My goal was a density of 6.897 g/cm³ for InMo3Te3 (P6_3/m), within 0.040 g/cm³, by adjusting the biaxial strain in the (0001) plane. I did the calculations in the unnamed code at the r2SCAN level. Runs are possible only at -3, -1.5, 0, +1.5 and +3 %.

My first run, at 0 %, gave 7.094 g/cm³. The last result was too high, and since stretching a crystal usually lowers its density, +1.5 % was the sensible next setting. That run gave 6.907 g/cm³. This meets the target of 6.897 g/cm³ within the tolerance, and I ended the search after two runs.